### Finding the strain along [0001] under uniaxial stress that gives BaTiO3 (R3m) the right volume per atom

This search looks for the strain along [0001] under uniaxial stress that brings the volume per atom of BaTiO3 (R3m) to 12.44 Å³, to within 0.03 Å³, using PBEsol in Quantum ESPRESSO. Because runs can only be performed at -3, -1.5, 0, +1.5 and +3 %, the question comes down to choosing among these settings.

A first calculation at 0 % yields 12.72 Å³. It is known that stretching a crystal usually gives it more volume. Since the value found so far is too high, the search shifts accordingly to -3 %, where the result is 12.44 Å³. With that, the target of 12.44 Å³ is met within the tolerance, and two runs turned out to be enough.